Calculations with r2SCAN in the unnamed code were made to find at which strain along [11-20] under uniaxial stress the uniaxial stress of La2O3 (P-3m1) would come to 1.24 GPa, with a tolerance of 0.30 GPa. Only the settings -3, -1.5, +1.5 and +3 % were open to calculation.

The search began at −1.5 %, where the value came out at −1.36 GPa.
The current result was too low. As more stretching needs more tensile stress, the setting was moved to +3 %, where the value came out at 2.56 GPa.
A straight line through the two most recent runs met the target at roughly +1.5 %. Since +1.5 % was the nearest available setting, it was taken next. It gave 1.30 GPa.
With this value inside the tolerance, the search was complete after three runs.